Goal: an effective electron mass of 0.83 mₑ, within 0.03 mₑ, among 12 crystals of four elements. Candidates are calculated singly with PBE in GPAW. Table: band gap for each candidate, taken from earlier calculations.

| candidate | band gap (eV) |
|---|---|
| CaMgNF (I-4m2) | 0.8 |
| Al5GaInAs7 (Cm) | 1.1 |
| Na2InBr2Cl (P3m1) | 2.9 |
| Sr2ZrHfO6 (C2/m) | 3.8 |
| Ba2NbBiO6 (Fm-3m) | 2.2 |
| Li12I2BrCl9 (C2/m) | 3.9 |
| CsRbGa2S4 (C2) | 2.9 |
| ZnCd3Te2S2 (Cmm2) | 0.5 |
| Sr3Ti2SnO9 (P4/mmm) | 1.9 |
| Sr2TaInN4 (C2/m) | 0.5 |
| Sr2HfSi2O8 (P4bm) | 3.9 |
| MgZn2SeS2 (P3m1) | 1.7 |

For crystals of four elements, earlier results link band gap and effective electron mass: where the band gap is larger, the effective electron mass is mostly larger. This trend guides the choice. The calculation for Sr2TaInN4, the first candidate, gives 0.33 mₑ. Too low, so we move to a larger band gap. For Na2InBr2Cl, with 2.9 eV, the result is 0.84 mₑ. This is the crystal sought. It was found after two runs.